The question addressed here is which of 10 films that contain chlorine reaches an electron affinity of 4.891 eV, allowing a deviation of 0.100 eV. Candidates were calculated singly with LDA in GPAW 26.7.0. The crystal structures used here had previously been relaxed with PBEsol. The band gap of each candidate is known from earlier calculations and is listed in the table below.

```
candidate        crystal structure                     film  band gap (eV)
Ba2Ca3Cl10(001)                  –  10 Å, Ba at the surface          4.075
K3Se2Cl3O7(010)                  –   8 Å, Se at the surface          2.316
RbCl(001)                rock salt                    6.5 Å          4.661
PbCl2(010)                    Pnma                    4.5 Å          2.984
CsTlICl(110)                  P4mm                   10.2 Å          2.624
ZnCl2(100)                  Pna2_1                   12.8 Å          3.035
Mg2BrCl3(11-20)              P-6m2                    6.5 Å          2.613
K3S2Cl3O7(010)                   –    8 Å, S at the surface          3.306
AgCl(001)                rock salt                    5.4 Å          1.132
Na4H2ClF(11-20)                  –    7 Å, F at the surface          2.853
```

In earlier results for films that contain chlorine, crystals with a larger band gap have mostly shown a smaller electron affinity. This observation is used to choose among the candidates. For Mg2BrCl3(11-20), the first candidate, the calculated electron affinity is 4.100 eV. The next candidate is K3Se2Cl3O7(010), selected for its smaller band gap of 2.316 eV, since the previous value was too low. Its result is 3.649 eV. With K3Se2Cl3O7(010), the result departed from the target despite the rule of thumb. Other factors besides the band gap evidently play a part, and the search goes on. The next candidate is AgCl(001), selected for its smaller band gap of 1.132 eV, since the previous value was too low. Its result is 4.837 eV. This crystal meets the target within the tolerance and is the one sought.